Which of these 14 crystals that contain gallium has a formation energy of −0.9923 eV/atom, within 0.0400 eV/atom? I calculated the formation energy with PBE in CP2K 2026.2, one candidate at a time.

The candidates, with their known mean atomic mass:

```
candidate            mean atomic mass (u)
AlGaIn2O4 (P-31m)                   48.79
HfGa2Co2 (I4/mmm)                   87.16
AlGa3InN5 (Imm2)                    42.10
GaInHgTe4 (I-4)                    127.93
YGaInN3 (C2/m)                      52.58
AlGaSbAs (P3m1)                     73.35
GaIn2P3 (C222_1)                    65.38
SrGaSiH (P3m1)                      46.61
Ga5SbAs2P2 (I-4m2)                  68.22
GaFe3Bi (R-3m)                      89.25
Ga4SbAs3 (P-43m)                    78.18
MgZnGa4N4F4 (F-43m)                 35.76
YSc3Ga2N6 (Pmm2)                    37.27
GaAlN2 (Pmn2_1)                     31.18
```

In earlier results for crystals that contain gallium, the formation energy is mostly higher when the mean atomic mass is higher. This trend guides the choice.

The first candidate is GaIn2P3, and its formation energy comes out as −0.2770 eV/atom.

To bring the value down I chose GaAlN2, with a lower mean atomic mass (31.18 u). It gives −0.9614 eV/atom.

This crystal is the match, and the search is finished after two runs.